## Selection of crystals of two elements by isotopically pure lattice thermal conductivity at 300 K

Among 16 crystals of two elements, one with an isotopically pure lattice thermal conductivity at 300 K of 57 W/(m K), within 3 W/(m K), was sought. Each candidate was calculated in turn with PBEsol in VASP. The transverse speed of sound of each candidate was known from earlier calculations and is listed below.

\begin{tabular}{lrr}
\hline
candidate & structure & transverse speed of sound (km/s) \\
\hline
Al2O3 & C2/m & 5.347 \\
RuAs2 & Pnnm & 3.701 \\
GaSb & R-3m & 2.280 \\
LaCl3 & P6\_3/m & 2.191 \\
SnC & zinc blende & 3.589 \\
CaSe & rock salt & 2.983 \\
SiGe & R-3m & 3.792 \\
Si2Ge & I-4m2 & 4.151 \\
SiSn & wurtzite & 2.912 \\
SiSe2 & I-42d & 1.946 \\
Li3Bi & Fm-3m & 2.121 \\
InP & wurtzite & 2.588 \\
OsAs2 & Pnnm & 3.384 \\
SrS & rock salt & 3.049 \\
MgS & wurtzite & 2.927 \\
MgTe2 & Pa-3 & 2.080 \\
\hline
\end{tabular}

For crystals of two elements, earlier results indicated that the isotopically pure lattice thermal conductivity at 300 K is mostly higher where the transverse speed of sound is higher. This was used to pick candidates. First, OsAs2 was calculated, giving 31 W/(m K). Being too low, this pointed to a crystal with a higher transverse speed of sound. The choice was RuAs2, with 3.701 km/s, and it gave 38 W/(m K). This was too low, so a crystal with a higher transverse speed of sound came next: SiGe, with a transverse speed of sound of 3.792 km/s. It gave 59 W/(m K). The value was within the tolerance, so this crystal was taken as the result of the search.